At which share of Rh replaced by Ag does Rh (fcc) have an entropy at 298 K of 38.6 J/(K·mol of atoms), within 0.5 J/(K·mol of atoms)? To find out, we run PBEsol calculations in VASP 6.6.1 at several settings. Here the available settings are 0, 25, 75 and 100 %, and results exist for no others.

A first calculation at 25 % yields 35.3 J/(K·mol of atoms).

The result falls short of the target, and one run cannot tell us which way to go. A second run at 75 % gives 38.5 J/(K·mol of atoms).

This meets the target of 38.6 J/(K·mol of atoms) within the tolerance, which ends the search.